Search among crystals of space group P4/nmm that contain tellurium for a target Young's modulus

To find which of 9 crystals of space group P4/nmm that contain tellurium reaches a Young's modulus of 20.17 GPa within 2.00 GPa, we ran PET-OMAD-S calculations in UPET, one candidate at a time. Values of volume per atom for all candidates were available from earlier calculations:

| candidate | volume per atom (Å³) |
|---|---|
| NaAgTe | 24.897 |
| CaAgTeF | 20.123 |
| KLiTe | 29.021 |
| KNaTe | 34.149 |
| BaAgTeF | 24.035 |
| SrAgTeF | 21.878 |
| CsLiTe | 33.773 |
| HfGeTe | 20.794 |
| NaLiTe | 24.436 |

The choice followed earlier results for crystals of space group P4/nmm that contain tellurium, in which a larger volume per atom was mostly accompanied by a lower Young's modulus.

1. For SrAgTeF, the first candidate, the result was 55.59 GPa.
2. This was too high, so a crystal with a larger volume per atom came next: NaAgTe, whose volume per atom is 24.897 Å³. It gave 31.32 GPa.
3. Since the result was too high, we chose KLiTe, with a larger volume per atom (29.021 Å³). Its result was 30.15 GPa.
4. Too high. The next candidate, CsLiTe, had a larger volume per atom of 33.773 Å³ and came out at 20.36 GPa.

It was within the tolerance, so this crystal was the one sought and the search stopped.